The task is to find which of 9 crystals of space group Fd-3m that contain oxygen has a maximum zone-centre phonon frequency without LO shift of 558 cm⁻¹, within 6 cm⁻¹. The maximum zone-centre phonon frequency without LO shift is calculated with PBE in the unnamed code, one candidate at a time. The table below gives the mean atomic mass of each candidate, which is known beforehand.

| candidate | mean atomic mass (u) |
|---|---|
| LiTe2O6 | 40 |
| RbTe2O6 | 49 |
| KTe2O6 | 43 |
| In3O4 | 58 |
| CsS2O6 | 33 |
| CsTe2O6 | 54 |
| CsSe2O6 | 43 |
| NaTe2O6 | 42 |
| La2Si2O7 | 41 |

For crystals of space group Fd-3m that contain oxygen, previous results indicate that the mean atomic mass and the maximum zone-centre phonon frequency without LO shift tend to move in opposite directions, those with a higher mean atomic mass mostly having a lower maximum zone-centre phonon frequency without LO shift. We use this to pick candidates. The search starts with CsSe2O6. Its maximum zone-centre phonon frequency without LO shift is 509 cm⁻¹. The value falls short, so we pick LiTe2O6, whose mean atomic mass is lower at 40 u. It yields 563 cm⁻¹. With this, the crystal that matches the target of 558 cm⁻¹ has been found.